**Determination of the pressure at which BaHf2PbO6 (P4/mmm) attains a given lattice parameter c**

At what pressure does the lattice parameter c of BaHf2PbO6 (P4/mmm) come to 8.236 Å? A result within 0.005 Å is accepted, and each run is made with PBEsol in the unnamed code. Calculations can be carried out at the following settings only: 0, 2.5, 5 and 7.5 GPa.

At 0 GPa, the calculation yields 8.274 Å. The next setting is fixed by the observation that pressure usually shortens the lattice parameters. As the present value is too high, the run is made at 5 GPa. It gives 8.199 Å. The linear estimate from the last two runs is about 2.5 GPa. Since 2.5 GPa is the nearest available setting, it is chosen, and it gives 8.235 Å. The result agrees with the target within the tolerance, so the search is stopped after three runs.